**Crystals of three elements screened for a given elastic constant C33**

The elastic constant C33 was to come to 103.61 GPa, within 6.00 GPa, for one of 8 crystals of three elements. The candidates were calculated singly with SevenNet-0+D3(BJ) in SevenNet 0.13.0. The table below lists the mean nearest-neighbour distance of each candidate, taken from earlier calculations.

| candidate | structure | mean nearest-neighbour distance (Å) |
|---|---|---|
| AlGa4N5 | R3m | 1.934 |
| CsRbS | P4/nmm | 3.273 |
| AlGa4As5 | R3m | 2.455 |
| LuScO3 | R-3c | 2.020 |
| Zn2PI | R3m | 2.415 |
| Bi2TeSe | P3m1 | 3.019 |
| Li8GeO6 | R-3 | 1.910 |
| AlGa4P5 | R3m | 2.356 |

Earlier results for crystals of three elements showed that those with a larger mean nearest-neighbour distance mostly had a lower elastic constant C33. This guided the choice of candidates. The search began with AlGa4N5, which gave 372.79 GPa. The result was too high. Next came CsRbS, with a larger mean nearest-neighbour distance of 3.273 Å, which gave 36.90 GPa. Drawing a straight line through the last two results gave a mean nearest-neighbour distance of about 3.007 Å. Bi2TeSe, at 3.019 Å, was closest among those left and gave 58.06 GPa. By a straight line through the last two points, the target lay at a mean nearest-neighbour distance of about 2.472 Å. Among the remaining candidates AlGa4As5 was nearest (2.455 Å) and gave 111.71 GPa. Search stopped after four runs. The results and the guiding rule placed the mean nearest-neighbour distance of the wanted crystal between 2.455 Å and 3.019 Å. No candidate left untried had a mean nearest-neighbour distance in that interval. Closest result: AlGa4As5, with 111.71 GPa.